The biaxial strain in the (001) plane is varied for ZrNbCN (P4/mmm). The aim is a Fermi velocity of 8.03 ×10⁵ m/s, with a tolerance of 0.01 ×10⁵ m/s. VASP 6.6.1 computes each run with r2SCAN+rVV10. Before these calculations, the structures had been relaxed with PBEsol. The available settings are -0.5, 0, +0.5 and +1 %. No others can be used.

A run at 0 % comes first. It returns 8.21 ×10⁵ m/s.

The value is too high. With one run, the direction is unclear. We add a run at -0.5 %, with result 8.30 ×10⁵ m/s.

A straight line through the last two runs reaches the target at about +1.00 %. The nearest available setting is +1 %. It gives 8.03 ×10⁵ m/s.

The target of 8.03 ×10⁵ m/s is met within the tolerance. The search stops here.